Exercise: the biaxial strain in the (0001) plane that gives Ga3InSe3S (P3m1) a chosen strain normal to the plane

Find the biaxial strain in the (0001) plane at which Ga3InSe3S (P3m1) has a strain normal to the plane of −0.513 %, within 0.100 %. The runs use PBE+D3(BJ) in Quantum ESPRESSO 7.5. We may compute the crystal at -1.6, -0.8, +0.8 and +1.6 % and at no other setting.

Run 1, at −0.8 %, gives 0.424 %. So far the result is too high, and a crystal that is stretched in a plane usually gets thinner across it. This points to +0.8 %, which gives −0.578 %. This is within the tolerance, and the search stops here, after two runs.